### Setting the biaxial strain in the (0001) plane to reach a chosen mean nearest-neighbour distance in CaZn2Sb2 (P-3m1)

This section looks at the mean nearest-neighbour distance of CaZn2Sb2 (P-3m1). We look for the biaxial strain in the (0001) plane where it equals 2.7437 Å, within 0.0030 Å. All runs use PBEsol in the unnamed code. Only the following settings are possible for the runs: -2, -1, 0, +1 and +2 %.

At 0 %, the first run gives 2.7731 Å.

It is known that stretching a crystal usually moves its atoms apart. The current value is too high, so the next setting was -2 %. This run gave 2.7437 Å.

This result is within the tolerance. The search took two runs in total.